A target formation energy among crystals of space group R-3

Among 11 crystals of space group R-3, we look for one with a formation energy of -0.96 eV/atom within 0.10 eV/atom. LDA calculations in CP2K handle one candidate after the other.

Each candidate already has a mean nearest-neighbour distance from earlier calculations. The table collects these values.

| candidate | mean nearest-neighbour distance (Å) |
|---|---|
| LaI3 | 3.13 |
| ZnGeO3 | 1.88 |
| La2TiZnO6 | 2.03 |
| CaTiO3 | 1.95 |
| SbI3 | 3.00 |
| BiI3 | 3.06 |
| Cr2S3 | 2.31 |
| La2ZnSnO6 | 2.10 |
| Zn3CdSe8 | 2.46 |
| Al2O3 | 1.83 |
| AsI3 | 2.82 |

For crystals of space group R-3, earlier results link a larger mean nearest-neighbour distance to a higher formation energy in most cases, and the choice of the next candidate follows this trend.

1. For Zn3CdSe8, the first candidate, the calculation yields -0.33 eV/atom.
2. To bring the value down, the next candidate is La2ZnSnO6, with a smaller mean nearest-neighbour distance of 2.10 Å. It gives -2.74 eV/atom.
3. From a straight line through the last two points, the target lies at a mean nearest-neighbour distance near 2.37 Å. The nearest remaining crystal, Cr2S3 at 2.31 Å, returns -0.90 eV/atom.

This crystal reaches the target of -0.96 eV/atom within the tolerance, and the search stops.